### Locating a crystal of a given longitudinal speed of sound among crystals of space group Cm

Using PBEsol in the unnamed code, we calculate the longitudinal speed of sound of 11 crystals of space group Cm one by one until one reaches 3.663 km/s within 0.100 km/s.

Each candidate already has a calculated mean nearest-neighbour distance, shown in the table.

| candidate | mean nearest-neighbour distance (Å) |
|---|---|
| MgZn2Te2Se | 2.55 |
| Mg2Cd2Te3S | 2.64 |
| Sc2SiSnO7 | 1.82 |
| ZnCd2HgSe4 | 2.54 |
| B3SbAsP | 2.02 |
| Al6As5P | 2.43 |
| FeCoNi4Pt3 | 2.52 |
| Ga3InSb2P2 | 2.46 |
| AlGaIn2Sb3As | 2.60 |
| VMoSiGe3 | 2.61 |
| AlIn2BP4 | 2.22 |

Earlier work on crystals of space group Cm shows the longitudinal speed of sound mostly falling as the mean nearest-neighbour distance rises, so candidates with a larger mean nearest-neighbour distance are expected to have a lower longitudinal speed of sound. We begin with Sc2SiSnO7, which gives 6.800 km/s. Too high. The next candidate, Al6As5P, has a larger mean nearest-neighbour distance (2.43 Å) and yields 6.062 km/s. The result exceeds the target. We therefore pick Mg2Cd2Te3S, whose mean nearest-neighbour distance is larger at 2.64 Å, and obtain 3.610 km/s. That matches the target of 3.663 km/s, and the search stops after three runs.